We have 12 crystals of space group I4/mmm that contain oxygen and want the one whose band gap is 4.421 eV, give or take 0.100 eV. Each candidate is calculated separately with vdW-DF-cx in SIESTA. The mean atomic mass of each candidate, known in advance, is listed here.

| candidate | mean atomic mass (u) |
|---|---|
| Sr2ZnCu2S2O2 | 52 |
| La2PtO4 | 77 |
| Ca2GeO4 | 31 |
| Ca2SiO4 | 25 |
| As2SeO2 | 52 |
| Li3SbO4 | 26 |
| La2CuO4 | 58 |
| La2PdO4 | 64 |
| Mg3Cd2O5 | 38 |
| Bi2SeO2 | 106 |
| Ba3SeO2 | 87 |
| SrO2 | 40 |

For crystals of space group I4/mmm that contain oxygen, previous results suggest that the mean atomic mass and the band gap tend to move in opposite directions. So a candidate with a higher mean atomic mass is likely to have a smaller band gap. The calculation for SrO2, the first candidate, gives 2.781 eV. Too low. A lower mean atomic mass should help, so Ca2SiO4 is next, with a mean atomic mass of 25 u, and it gives 4.409 eV. So this crystal is the one, found after two runs.